We want to know at what biaxial strain in the (111) plane the volume per atom of Au (fcc) comes to 17.355 Å³, give or take 0.020 Å³. To find out, we run PBEsol in GPAW. Runs can only be done at the following settings: -1.5, -0.75, 0, +0.75 and +1.5 %.

We start at 0 % and get 17.273 Å³. We know that stretching a crystal usually gives it more volume. With the current value too low, that points towards +1.5 %, and the run there gives 17.451 Å³.

Drawing a straight line through the last two results, the target lies near +0.69 %. The nearest available setting, +0.75 %, gives 17.343 Å³. This is within the tolerance of the target, so the search stops here.